Here there are 12 crystals that contain silicon, and the goal is the one whose formation energy comes to -0.65 eV/atom, within 0.09 eV/atom. Each candidate is calculated separately with r2SCAN, using VASP. Here is the mean nearest-neighbour distance for each candidate, taken from earlier calculations:

```
candidate      structure  mean nearest-neighbour distance (Å)
MgZnSi2O6             Cm                                1.730
HfCo2NiSi4            Pm                                2.335
CsLaSi2O6         P4/mmm                                2.029
PtIrSiGe              Pm                                2.438
HfTaSi2             R-3m                                2.597
SrSi2             P4_332                                2.683
CdSiO3               R32                                1.892
Ru3WSi2           P4/mmm                                2.522
Ti3VWSi3          P6_322                                2.537
Ti3Si2            P4/mbm                                2.501
Hf4SiGeSn2O16      P-4m2                                1.857
Co2NiRuSi8           R3m                                2.295
```

So, going by earlier results for crystals that contain silicon, a larger mean nearest-neighbour distance mostly means a higher formation energy, and that is how the candidate is chosen. The first calculation is for HfTaSi2, and the result is -0.34 eV/atom. The value lies above the target. A crystal with a smaller mean nearest-neighbour distance should help, so Ti3Si2 (2.501 Å) is next, giving -0.80 eV/atom. Following a straight line through the last two results lands at a mean nearest-neighbour distance near 2.532 Å. Ti3VWSi3, at 2.537 Å, is the nearest remaining match, and it gives -0.71 eV/atom. That matches the target of -0.65 eV/atom, so this is the crystal the search was after.